We search for the share of Co replaced by Ni at which the maximum atomic spin moment of MnFe2Co (P4mm) reaches 3.030 μB within 0.020 μB, using PBEsol calculations in SIESTA. Before computing these values, we optimize the structures with r2SCAN. The available settings are limited to 0, 25, 50, 75 and 100 %.

The first run, at 0 %, gives 2.824 μB. Because the first run already sits at the end of the available range and its result is too low, the search continues on the one remaining side with 25 %, which yields 2.923 μB. A linear estimate from the last two runs places the target near 52 %. We run the closest available setting, 50 %, and obtain 3.035 μB. This lies within the tolerance of the target, and the search ends here.